Using PBEsol in the unnamed plane-wave code, we search for the pressure that gives InSiPb (P6_3/mmc) a lattice parameter c of 6.272 Å, within 0.003 Å. Only the settings 0, 0.5, 1 and 1.5 GPa were available for the calculations.

The first run, at 1.5 GPa, gives 6.227 Å.

The value so far is too low. Since pressure usually shortens the lattice parameters, the next setting should lie on the side that corrects this, so we try 1 GPa, which gives 6.249 Å.

A straight line through the last two runs reaches the target at about 0.48 GPa. The nearest available setting is 0.5 GPa, which gives 6.272 Å.

Since the result now agrees with the target within the tolerance, no further runs are needed.